The question is simple: for which biaxial strain in the (100) plane does the band gap of ZrPtS4 (P2/m) come to 1.214 eV, within a margin of 0.006 eV? Calculations with G0W0@PBE in VASP supply the answer. Before any of these values were calculated, the structures were relaxed using PBE+D3(BJ). The choice is limited, as the calculations can be carried out only at -3, -2, -1 and 0 %.

A first calculation at 0 % comes out at 1.233 eV. The search began at an extreme setting, and the result came out too high. That leaves settings on one side only. Trying −2 % next gives 1.132 eV. The runs at −2 % and 0 % fall either side of the target, so −1 %, lying between them, comes next. The result is 1.217 eV. Close enough to the target of 1.214 eV, that result ends the search. Exactly 1.214 eV would come at roughly −1.04 %, to judge by interpolating between the runs.